# Setting the volume per atom of GaAs (zinc blende) by adjusting the pressure

Using tblite 0.8.0 at the GFN1-xTB level, I search for the pressure that brings the volume per atom of GaAs (zinc blende) to 22.03 Å³, with a tolerance of 0.10 Å³. I could only run calculations at 0, 2, 4, 6 and 8 GPa, so the answer is restricted to these settings.

My first run, at 0 GPa, gives 24.09 Å³. At this point my result was too high. It is known that pressure lowers the volume per atom, so the next setting I chose was 2 GPa, and it yielded 23.27 Å³. Moving on in the same direction to 6 GPa, since the last step fell short, I find 22.08 Å³. This matches the target of 22.03 Å³ within the tolerance, so I stopped the search after three runs.